The target is a band gap of 2.2 eV, within 0.1 eV. The candidates are 10 crystals that contain germanium. They are calculated one after the other with PBEsol+D3(BJ) in GPAW 26.7.0. The geometries used here were relaxed with LDA first. Each candidate's mean atomic mass is already available. The table shows it:

```
candidate    structure  mean atomic mass (u)
GeSn       zinc blende                 95.67
In2Ge2O7          C2/m                 44.26
GeO2             Fd-3m                 34.88
SiGeO4           F-43m                 27.45
GePbS3              Cm                 75.20
GeSn          wurtzite                 95.67
Mg2SiGeN4           Pc                 25.67
GePbSe3             Cm                103.35
Lu2SiGe         Pmn2_1                112.66
In2SiGeO7           Cm                 40.21
```

For crystals that contain germanium, mean atomic mass and band gap mostly move in opposite directions in earlier results. A higher mean atomic mass thus points to a smaller band gap. This rule is limited to crystals that contain germanium.

We start with Lu2SiGe, which gives 0.0 eV.

Too low. Next comes GePbS3, whose mean atomic mass is lower at 75.20 u. Its result is 0.0 eV.

Below target. We move to a lower mean atomic mass and calculate GeO2, at 34.88 u. This gives 2.9 eV.

By a linear estimate, the target corresponds to a mean atomic mass of about 44.61 u. Among those left, In2Ge2O7 (44.26 u) is closest. The calculation gives 2.2 eV.

This crystal meets the target. No further candidates are needed.